Which of 12 crystals of three elements has a density of 2.3 g/cm³, to within 0.2 g/cm³? To answer this, the density is calculated for one candidate at a time, with PW91 in GPAW.

The mean atomic mass is already known for every candidate and is listed in the table below.

```
candidate  structure  mean atomic mass (u)
NaBiS2          R-3m                  74.0
Si2SnPb5        P3m1                 151.4
CsAlO2         Fd-3m                  48.0
ZnCd3Se4        P3m1                  89.8
TiTa2Si6        C222                  64.3
MnFeNi2        P-6m2                  57.0
K5AgS3         P-62m                  44.4
Mg6AsP3         R-3m                  31.4
Y2PN          P4/mmm                  55.7
AlIn3As4       P-43m                  83.9
AlIn2As3       I-4m2                  80.2
Al2AsP           R3m                  40.0
```

Among crystals of three elements, a higher mean atomic mass has mostly gone together with a higher density in earlier results, and this is used to choose among the candidates.

1. First, Al2AsP is calculated, giving 3.0 g/cm³.
2. The result is above the target. We therefore move to a lower mean atomic mass and take Mg6AsP3 (31.4 u), which gives 2.3 g/cm³.

This crystal meets the requirement, and the search is complete.